Which of 10 crystals of space group P-6m2 has a density of 7.7 g/cm³ within 0.3 g/cm³? To answer this, candidates were calculated one after another using PBE as implemented in Quantum ESPRESSO.

The table below lists the candidates together with their mean atomic mass, which is known in advance.

| candidate | mean atomic mass (u) |
|---|---|
| CuRu3 | 91.69 |
| PdIrRe6 | 176.99 |
| Mo2GeC | 69.14 |
| K2NCl | 31.91 |
| AlCo2Ni | 50.89 |
| Sc2GaInSe6 | 74.83 |
| Ti2PBr | 51.65 |
| K2Zn2CO | 39.49 |
| ScAlN2 | 24.99 |
| NbMoN2 | 54.22 |

For crystals of space group P-6m2, earlier calculations indicate that the density is mostly higher where the mean atomic mass is higher. This relation informed the order in which candidates were examined. The calculation for Ti2PBr, the first candidate, gives 5.0 g/cm³. Being below the target, this result points to a higher mean atomic mass. Mo2GeC, with 69.14 u, was therefore calculated next and gives 8.8 g/cm³. A straight line through the last two results puts the target at a mean atomic mass of about 64.08 u. Of the remaining candidates, NbMoN2 comes closest (54.22 u), and it gives 8.5 g/cm³. The search ended without success. Judging from the values already computed and from the rule by which candidates were chosen, a suitable crystal would have its mean atomic mass in the range 51.65 u to 54.22 u. No remaining candidate meets this condition. Of those calculated, NbMoN2 came closest, at 8.5 g/cm³.